For YAgO2 (P6_3/mmc), the pressure is sought at which the band gap comes to 3.95 eV, with a tolerance of 0.01 eV. The runs are HSE06 calculations performed in VASP. The crystal structures used here had previously been relaxed with r2SCAN. Only the settings 0, 4, 8, 12 and 16 GPa are accessible to the calculations.

The search begins at 0 GPa, where the value is 3.88 eV. The search began at an extreme of the available settings. The value obtained there was too low, which leaves only settings on one side. Of these, 4 GPa is taken next and gives 3.95 eV. The result is within the tolerance, so the search is complete after two runs.